The volume per atom of Al2CoRu (P4/mmm) depends on the share of Co replaced by Rh, and the task is to find the setting at which it equals 13.51 Å³ within 0.04 Å³. All calculations use PET-OMat-S in UPET 0.3.1. It should be kept in mind that the runs are restricted to the settings 0, 33.3, 66.7 and 100 %.

The search begins at 66.7 %, where the result is 13.26 Å³.

Because the result is too low and a single run cannot reveal the direction to take, a further calculation follows at 33.3 %. It gives 12.97 Å³.

The last two runs define a straight line that crosses the target at about 95 %. Of the available settings, 100 % is closest, and it yields 13.52 Å³.

The value now agrees with the target of 13.51 Å³ within the tolerance, and the search is complete after three runs.

Each of the runs mentioned above is listed in the table that follows, in the order of calculation.

```
share replaced (%)  volume per atom (Å³)
66.7                               13.26
33.3                               12.97
100                                13.52
```